The task is set for Na3HfF8 (Cmcm). At which biaxial strain in the (010) plane does its mean nearest-neighbour distance come to 2.0446 Å, within 0.0010 Å? Calculations with PET-OMAD-S in UPET 0.3.1 are used to answer this. Runs are possible only at -4.5, -3, -1.5 and 0 %.

At −3 %, a first value of 2.0551 Å is obtained. The present value is too high. The side to search is set by a known relation: stretching a crystal usually moves its atoms apart. Accordingly −4.5 % is used. It yields 2.0441 Å.

With this, the tolerance is met after two runs. No further runs are made. An interpolation between the runs places exactly 2.0446 Å at about −4.43 %.